Which shear strain between [110] and [001] brings the minimum direct gap of ZnS (zinc blende) to a set value

For ZnS (zinc blende), the minimum direct gap is to be brought to 1.960 eV, within 0.010 eV, by choosing the shear strain between [110] and [001]. Calculations with PBEsol in FLEUR MaX-R8.1 at different settings settle the question. Here the available settings are 0, +1.5, +3 and +4.5 %, and results exist for no others.

We begin at 0 % and obtain 2.085 eV. We started at one end of the available settings, and the value there is too high. Only the settings on the opposite side can help, so the next run uses +1.5 % and yields 2.042 eV. A linear estimate based on the last two runs gives about +4.4 %. The nearest possible setting, +4.5 %, yields 1.937 eV. The target now lies between the results at +1.5 % and +4.5 %, so the next run is at +3 %, between the two. It gives 1.992 eV. The target of 1.960 eV lies between the results for +3 % and +4.5 %, which are neighbouring settings, yet neither result is within the tolerance. The closer of the two is +4.5 %, with 1.937 eV, and a straight line between the two results reaches the target at about +3.9 %.

In order of execution, the runs just described are summarised below.

| strain (%) | minimum direct gap (eV) |
|---|---|
| 0 | 2.085 |
| 1.5 | 2.042 |
| 4.5 | 1.937 |
| 3 | 1.992 |